Search over biaxial strain in the (001) plane for a chosen band gap of La2ScAlO6 (I4/m)

I want to know at which biaxial strain in the (001) plane the band gap of La2ScAlO6 (I4/m) reaches 4.111 eV, within 0.010 eV. I answer this with r2SCAN calculations in VASP. The available runs cover -0.8, 0, +0.8 and +1.6 % and nothing in between.

My first calculation is at 0 %. It gives 4.002 eV. Since the result is too low and one point gives no direction, I add a run at -0.8 %. It gives 3.917 eV. By a linear estimate from the last two runs, the target lies near +1.03 %. I run the closest available setting, +0.8 %, and get 4.085 eV. I go further in the same direction, to +1.6 %, and obtain 4.152 eV. Neither +0.8 % nor +1.6 % gives a result within the tolerance, although these neighbouring settings bracket the target of 4.111 eV. +0.8 % is the closer of the two, with 4.085 eV. If the value changes linearly between them, the target lies at about +1.11 %.